# The hunt through crystals of space group P4/mmm that contain oxygen for a given maximum zone-centre phonon frequency without LO shift

One by one, 11 crystals of space group P4/mmm that contain oxygen can be calculated with SevenNet-0 in SevenNet. The question is which of them has a maximum zone-centre phonon frequency without LO shift of 582.2 cm⁻¹, within 10.0 cm⁻¹.

From earlier calculations, the bulk modulus of each candidate is already known:

| candidate | bulk modulus (GPa) |
|---|---|
| CaSnSO2 | 106.6 |
| SrCaSn2O6 | 142.8 |
| Ca2SO | 67.2 |
| KHf2BiO6 | 165.5 |
| Ba3Zr2TaO9 | 154.5 |
| Ba2InAgO4 | 71.3 |
| LaYAl2O6 | 193.3 |
| Sr2ZrTaO6 | 160.0 |
| BaZrAl2O6 | 199.7 |
| K2TaNbO6 | 175.9 |
| TiTaPb2O6 | 163.9 |

Earlier results for crystals of space group P4/mmm that contain oxygen show that those with a higher bulk modulus mostly have a higher maximum zone-centre phonon frequency without LO shift. This guides the choice of the next candidate.

For KHf2BiO6, the first candidate, the result is 742.5 cm⁻¹.

Since the result is too high, the search turns to SrCaSn2O6, whose bulk modulus is lower at 142.8 GPa. Its result is 746.5 cm⁻¹.

Here the rule of thumb fails: SrCaSn2O6 takes the result away from the target. Clearly the bulk modulus is not the whole story, and the search goes on. Since the result is too high, the search turns to CaSnSO2, whose bulk modulus is lower at 106.6 GPa. Its result is 649.9 cm⁻¹.

A straight-line estimate from the last two runs calls for a bulk modulus of around 81.2 GPa. Next comes Ba2InAgO4, the nearest remaining candidate at 71.3 GPa, which gives 572.7 cm⁻¹.

That matches the target of 582.2 cm⁻¹ within the tolerance, so the search ends with this crystal.